At what share of Bi replaced by Sb does MgBi2O6 (P4_2/mnm) have a density of 6.57 g/cm³, to within 0.09 g/cm³? I find out with calculations in the unnamed plane-wave code, using r2SCAN+D3(BJ). For this question I am restricted to runs at 0, 25, 50, 75 and 100 %.

A first calculation at 100 % yields 6.04 g/cm³. The first run used a setting at one end of the available range, and its result was too low. Only the settings on one side of it are left, so I run 50 % next. It gives 7.03 g/cm³. On a straight line through the last two runs the target lies at about 73 %, so I go to 75 %, the nearest setting on offer. It gives 6.55 g/cm³. With this value inside the tolerance, the search is complete after three runs.

For reference, here are all the runs described so far, in the order they were made.

| share replaced (%) | density (g/cm³) |
|---|---|
| 100 | 6.04 |
| 50 | 7.03 |
| 75 | 6.55 |